Search over the strain along [11-20] under uniaxial stress for GaAlN2 (R3m), target volume per atom 10.886 Å³, tolerance 0.007 Å³. Method SevenNet-0+D3(BJ), program SevenNet. The calculations can be done at -1.5, -0.75, 0, +0.75 and +1.5 % and at no other settings.

Initial setting 0 %. Result: 10.963 Å³. The value is too high. Stretching a crystal usually gives it more volume, so the search moves to −1.5 %, which gives 10.887 Å³. That meets the target 10.886 Å³ within tolerance. Search stopped after two runs.